For TiSi2O6 (C222), the biaxial strain in the (100) plane is varied until the band gap reaches 4.687 eV within 0.007 eV. All runs use RPBE+U in VASP. The crystal structures were relaxed beforehand with a different method, PBEsol. Runs are available only at the following settings: -2.25, -1.5, -0.75 and 0 %.

The search starts at 0 %, where the result is 4.580 eV.
Only settings on one side of the first run remain, since that run sat at the end of the range and fell below the target. Running −1.5 % gives 4.689 eV.
This value is close enough to the target, and the search stops here.
An interpolation between the runs puts the exact target of 4.687 eV near −1.472 %.